## Searching crystals that contain rhenium for a target formation energy

I look for a formation energy of -0.70 eV/atom, within 0.02 eV/atom, among 16 crystals that contain rhenium. Each candidate is calculated separately with PBE+D3(BJ) in VASP 6.6.1. From previous calculations, the candidates have the following volumes per atom:

<table>
<tr><th>candidate</th><th>volume per atom (Å³)</th></tr>
<tr><td>ReWTe2S2 (P3m1)</td><td>20.149</td></tr>
<tr><td>Re4Se3S5 (P3m1)</td><td>17.489</td></tr>
<tr><td>Nb2Re2Se3S5 (P3m1)</td><td>18.693</td></tr>
<tr><td>TaReS4 (Pm)</td><td>17.608</td></tr>
<tr><td>Re4Se3S5 (Pm)</td><td>18.304</td></tr>
<tr><td>ReSeS (P-3m1)</td><td>17.953</td></tr>
<tr><td>Re2TeSeS2 (P3m1)</td><td>19.308</td></tr>
<tr><td>ReW3Se8 (Pmm2)</td><td>19.759</td></tr>
<tr><td>ReSnS4 (P2_1/m)</td><td>19.974</td></tr>
<tr><td>ReMoS4 (C2/m)</td><td>17.022</td></tr>
<tr><td>NbReSe2S2 (R3m)</td><td>18.561</td></tr>
<tr><td>ReSnTeS3 (P3m1)</td><td>21.640</td></tr>
<tr><td>ReW2MoSeS7 (Pm)</td><td>17.559</td></tr>
<tr><td>ReW3Se4S4 (R3m)</td><td>18.218</td></tr>
<tr><td>TaReTeSe3 (P3m1)</td><td>21.589</td></tr>
<tr><td>ReMo2S6 (P3m1)</td><td>17.143</td></tr>
</table>

My choice follows earlier results for crystals that contain rhenium, in which the formation energy is mostly higher where the volume per atom is larger. Starting with ReSnS4: -0.43 eV/atom. That is above the target. Next is Re4Se3S5 (Pm), with a smaller volume per atom of 18.304 Å³. Result: -0.36 eV/atom. The result for Re4Se3S5 (Pm) moved away from the target, against the rule of thumb. So the volume per atom is not all that counts. I continue. Since the value exceeds the target, we turn to a crystal with a smaller volume per atom, ReMoS4 (17.022 Å³). Its result is -0.71 eV/atom. So this is the one, and I stop here.